Question: which of 12 crystals that contain silicon has an elastic constant C11 of 460.92 GPa, within 10.00 GPa? The elastic constant C11 is calculated for one candidate at a time, with LDA in VASP. Listed here: formation energy for every candidate, taken from earlier calculations.

| candidate | formation energy (eV/atom) |
|---|---|
| Ti3NiSi8 (Pm-3m) | −0.1906 |
| SiGeS4 (P-4m2) | −0.5281 |
| SiGe (zinc blende) | 0.0229 |
| Si5Sn (I-4m2) | 0.0963 |
| CoSi2 (fluorite) | −0.6165 |
| SnSiO4 (I4_1md) | −2.4803 |
| Si7PbC8 (P3m1) | 0.0698 |
| SiO2 (rutile) | −3.1634 |
| CoNiSiGe (P4mm) | −0.4019 |
| Mg2SiSnN4 (I-4) | −1.0487 |
| LuTaSi2O8 (I-4m2) | −3.3797 |
| Cd2Si (antifluorite) | 0.2096 |

Choice of candidate uses a trend from earlier results: among crystals that contain silicon, those with a higher formation energy mostly have a lower elastic constant C11. For SiGeS4, taken first, the elastic constant C11 is 166.83 GPa. The result is below target. Next comes SiO2, whose formation energy is lower at −3.1634 eV/atom, and it gives 452.62 GPa. Match found. The search ends with this crystal.